One candidate at a time, the Debye temperature is calculated with LDA in VASP 6.6.1 until one of 11 crystals that contain gallium gives 376.30 K within 10.00 K.

Known mean nearest-neighbour distance per candidate, taken from previous calculations:

<table>
<tr><th>candidate</th><th>structure</th><th>mean nearest-neighbour distance (Å)</th></tr>
<tr><td>AlGa4As3P2</td><td>R3m</td><td>2.383</td></tr>
<tr><td>GaAlSb2</td><td>P-4m2</td><td>2.636</td></tr>
<tr><td>ScGa2N3</td><td>P3m1</td><td>1.961</td></tr>
<tr><td>VGaO4</td><td>Cmcm</td><td>1.741</td></tr>
<tr><td>Ga3As2P</td><td>P3m1</td><td>2.384</td></tr>
<tr><td>GaBi</td><td>zinc blende</td><td>2.714</td></tr>
<tr><td>GaP</td><td>zinc blende</td><td>2.336</td></tr>
<tr><td>Ga4Sb2AsP</td><td>I-4</td><td>2.431</td></tr>
<tr><td>YScGaInN4</td><td>P2/m</td><td>2.256</td></tr>
<tr><td>Ga3As2N</td><td>P3m1</td><td>2.183</td></tr>
<tr><td>Al2Ga2InAs5</td><td>Imm2</td><td>2.457</td></tr>
</table>

Among crystals that contain gallium, those with a larger mean nearest-neighbour distance have mostly had a lower Debye temperature in earlier results. The choice follows this trend. First candidate: Ga4Sb2AsP, with a Debye temperature of 314.60 K. Being below the target, this result points to a crystal with a smaller mean nearest-neighbour distance. YScGaInN4, whose mean nearest-neighbour distance is 2.256 Å, gives 517.64 K. The last two results, joined by a straight line, place the target near a mean nearest-neighbour distance of 2.378 Å. Of the remaining candidates, AlGa4As3P2 (2.383 Å) is closest. Result 384.54 K. This crystal meets the target within tolerance, found after three runs. End of search.